**Finding the strain along [110] under uniaxial stress that gives BaBiBrO2 (I4mm) a chosen uniaxial stress**

Which strain along [110] under uniaxial stress gives BaBiBrO2 (I4mm) a uniaxial stress of -2.1 GPa, within 0.2 GPa? We find out by calculation with PBEsol in VASP. Only the settings -2, -1, +1 and +2 % are open to us.

The first run, at +1 %, gives 1.0 GPa. At this point the value is too high. A known fact helps here: more stretching needs more tensile stress. It points the search toward -2 %. The value for -2 % is -2.1 GPa. This falls within the tolerance. No further runs are needed.